Finding the strain along [0001] under uniaxial stress that gives GeTe (R3m) a target minimum direct gap

The aim of this search is to find the strain along [0001] under uniaxial stress at which the minimum direct gap of GeTe (R3m) reaches 1.106 eV, within 0.005 eV. Each run is an HSEsol calculation in VASP. Before these calculations, the structures had been relaxed with a different method, r2SCAN. No run can be made at settings other than 0, +1.2, +2.4 and +3.6 %.

The starting point is 0 %, and the result there is 1.065 eV. The first run used the setting at one end of the available range, and its result was too low. Only settings on one side of it remain, so the next run uses +1.2 %, which gives 1.103 eV. This meets the target: at +1.2 %, the result is 1.103 eV. In total, two runs were needed.